At which biaxial strain in the (0001) plane does the volume per atom of SmAl3Co2 (P6/mmm) come to 16.03 Å³ within 0.01 Å³? This was determined from a series of PBEsol calculations performed with VASP. Runs are available at 0, +0.5, +1 and +1.5 % and at no other settings.

The initial setting of 0 % results in 15.78 Å³. Because stretching a crystal usually gives it more volume, a result that is too low points towards +0.5 %. The calculation at that setting gives 15.87 Å³. A straight line through the last two runs reaches the target at about +1.39 %. The nearest available setting is +1.5 %, which gives 16.03 Å³. This meets the target within the tolerance, and the search is therefore complete.